### Young's modulus among crystals of space group P-62m

In this part we want to find which of 12 crystals of space group P-62m has a Young's modulus of 90.2 GPa, within 6.0 GPa. The Young's modulus is calculated for one candidate at a time with PET-OMat-S in UPET.

For each candidate, the mean nearest-neighbour distance is known from previous calculations:

```
candidate    mean nearest-neighbour distance (Å)
Mo6Si2Ge                                  2.5716
PdPtGe                                    2.5307
Sc3Al3Ga2Ni                               2.6301
Cs3NbAl2Ge3                               3.0324
YZnSi                                     2.7148
Li6CoPb2                                  2.7839
CaLiP                                     2.7628
CoPdSi                                    2.3530
MnFeP                                     2.2910
ThPtPb                                    2.9991
Mn3Ni3AsP2                                2.3062
GaPt2                                     2.6559
```

Our choice was guided by earlier results for crystals of space group P-62m, where those with a larger mean nearest-neighbour distance mostly have a lower Young's modulus.

1. We started with GaPt2, which gives 97.8 GPa.
2. The result is too high. YZnSi, with a mean nearest-neighbour distance of 2.7148 Å, is a candidate with a larger mean nearest-neighbour distance, and it gives 92.4 GPa.

So this is the crystal we were looking for.